Goal: a volume per atom of 31.101 Å³ for K4ZnSeC (R3m), within 0.080 Å³, by choice of biaxial strain in the (0001) plane. The runs are done with PBE in the unnamed code. The choice of settings is limited to -3, -2, -1 and 0 %.

The first run, at 0 %, gives 32.084 Å³.

The value so far is too high. Since stretching a crystal usually gives it more volume, the next run uses -2 %. It gives 31.058 Å³.

The deviation from the target of 31.101 Å³ is within the tolerance, so no further runs are needed.

Interpolated between the runs, 31.101 Å³ corresponds to about -1.92 %.